Calculations with PBEsol in VASP are used to determine the pressure at which the minimum optical phonon frequency of NaTlO2 (R-3m) comes to 139.6 cm⁻¹, within a tolerance of 1.0 cm⁻¹. Runs can be made at 0, 1.5, 3 and 4.5 GPa, but not at values in between or beyond these.

We begin at 4.5 GPa, where the calculation yields 153.5 cm⁻¹.

An extreme setting was used for the first run, and the value it produced is too high. This leaves settings on one side only, and the natural next step is 1.5 GPa. That run gives 140.1 cm⁻¹. This meets the target of 139.6 cm⁻¹ within the tolerance, and so the search is finished.